The question here is at which pressure the minimum direct gap of SnPbB12 (P4/mmm) reaches 0.85 eV, within 0.01 eV. Calculations with PBE in GPAW 26.7.0 are used to answer it. Calculations are available only at the following settings: 0, 3, 6 and 12 GPa.

Starting at 0 GPa, the result is 0.83 eV. The opening run was placed at the edge of the range of settings. Its result fell short of the target, which leaves only the settings on one side to explore. Moving to 6 GPa gives 0.87 eV. Drawing a straight line through the two most recent results, the target lies at roughly 3.0 GPa. At the nearest setting, 3 GPa, the result is 0.85 eV. This is close enough to 0.85 eV to end the search, which took three runs in total.